### Biaxial strain in the (0001) plane as a handle on the density of WMoSeS3 (P3m1)

Task: find the biaxial strain in the (0001) plane at which the density of WMoSeS3 (P3m1) reaches 6.56 g/cm³, within 0.02 g/cm³. Each trial is an r2SCAN+D3(BJ) calculation in GPAW 26.7.0. Keep in mind that calculations are possible at -1.2, 0, +1.2 and +2.4 % only.

Starting at 0 %, the result is 6.81 g/cm³. So far the result is too high, and it is known that stretching a crystal usually lowers its density. The search therefore continues with +2.4 % and obtains 6.55 g/cm³. This result lies within the tolerance, and the search ends here.